### The band gap of crystals of space group R-3m that contain sulfur and the search for a target value

For a set of 9 crystals of space group R-3m that contain sulfur, the task is to find one with a band gap of 0.31 eV, within 0.06 eV. Candidates are calculated one by one with SCAN in VASP 6.6.1.

Values of volume per atom from earlier calculations are collected for all candidates in the following table.

| candidate | volume per atom (Å³) |
|---|---|
| Ni3Pb2S2 | 17.564 |
| Sc2SeS | 19.027 |
| Pb8TeSeS6 | 27.524 |
| InAgS2 | 19.793 |
| Sc2GeS | 19.299 |
| Sn2TeS | 27.928 |
| Pb2TeS | 30.066 |
| RbBiS2 | 28.718 |
| NaYS2 | 22.392 |

Earlier results for crystals of space group R-3m that contain sulfur show that those with a larger volume per atom mostly have a larger band gap. This was used to guide the choice of the next candidate.

Sc2SeS is calculated first, with a result of 0.00 eV.

This is too low, so a crystal with a larger volume per atom is next: InAgS2, whose volume per atom is 19.793 Å³. It gives 0.31 eV.

This crystal is therefore the one the search was looking for.